The task is to find the pressure giving CdS (zinc blende) a maximum zone-centre phonon frequency without LO shift of 259.6 cm⁻¹, to within 2.0 cm⁻¹. Runs are done with PBEsol in VASP. Calculations can be run at 0, 2, 4, 6 and 8 GPa and at no other settings.

We start at 0 GPa and obtain 234.7 cm⁻¹. Result of the first run: too low, at the end of the range of settings. The search therefore continues on the one remaining side, with 4 GPa, which gives 259.2 cm⁻¹. This is within tolerance of the target, so the search ends.